Here the task is to find the share of F replaced by H that brings the lattice parameter a of NaF (rock salt) to 4.79 Å, with a tolerance of 0.01 Å. The runs are done with PBEsol in VASP. For this question I work with the settings 0, 25, 50, 75 and 100 % only, because those are the ones at which a run can be done.

My first calculation is at 0 %. It gives 4.63 Å. My first run used a setting at one end of the range, and the value came out too low. That leaves settings on one side only, so I try 25 % next, which gives 4.66 Å. Right direction, too small a step. Moving on to 50 %, I find 4.69 Å. That moved in the right direction, though not far enough. The next run is at 75 %, further on, and gives 4.74 Å. A straight line through the last two runs reaches the target at about 100 %. The nearest setting available is 100 %, which gives 4.79 Å. This is close enough to the target of 4.79 Å, and the search ends after five runs.